Using r2SCAN in the unnamed code, we vary the share of Cu replaced by Ag for CuSn (NiAs type) until its lattice parameter a comes to 4.2339 Å, within 0.0100 Å. We can run the calculations at 0, 33.3, 66.7, 83.3 and 100 %, and at no other settings.

Starting at 83.3 %, we get 4.3301 Å. This is too high, and one run does not tell us which way to go. A second run at 100 % gives 4.3683 Å. A straight line through the last two runs reaches the target at about 41 %. The nearest available setting is 33.3 %, which gives 4.2347 Å. That is within the tolerance, which ends the search after three runs.